Finding the pressure at which TiCoSb (half-Heusler) reaches a target lattice parameter a

Calculations with rev-vdW-DF2 in CP2K were used to determine the pressure at which TiCoSb (half-Heusler) attains a lattice parameter a of 5.8889 Å, within 0.0050 Å. Within this study, runs can be made at 0, 2, 4 and 6 GPa and at no other setting.

We started at 2 GPa, which gives 5.8724 Å.

At this stage the result was too low. It is known that pressure usually shortens the lattice parameters, so 0 GPa was chosen next, giving 5.8992 Å. The search ended without a match. Although the target of 5.8889 Å falls between the results for 0 GPa and 2 GPa, which are adjacent settings, both lie outside the tolerance. Of the two, 0 GPa comes closest (5.8992 Å). A straight line between them reaches the target at roughly 0.8 GPa.